Using the strain along [11-20] under uniaxial stress to reach a target phonon-limited electron mobility at 300 K across the stress for Sr2HN (R-3m)

Using PBEsol in Quantum ESPRESSO, we will search for the strain along [11-20] under uniaxial stress at which the phonon-limited electron mobility at 300 K across the stress of Sr2HN (R-3m) comes to 58.09 cm²/(V s), allowing a deviation of 0.80 cm²/(V s). Mobilities combine HSE06 bands (VASP) with GGA electron–phonon couplings (Quantum ESPRESSO). You cannot pick any value you like here. Runs are possible at -1.2, 0, +1.2 and +2.4 %, and at no other settings.

The first calculation, at 0 %, gives 63.71 cm²/(V s). That is too high. With only one run, we do not yet know which way to go, so a second run is made at +2.4 %. It gives 55.83 cm²/(V s). Using a straight line through the two latest results, the estimate is about +1.7 %. The closest setting we can use is +1.2 %, and it yields 58.11 cm²/(V s). We are now within the tolerance, which ends the search after three runs.

To keep track of what we did, the next table gathers each run in the order it was made.

| strain (%) | phonon-limited electron mobility at 300 K across the stress (cm²/(V s)) |
|---|---|
| 0 | 63.71 |
| 2.4 | 55.83 |
| 1.2 | 58.11 |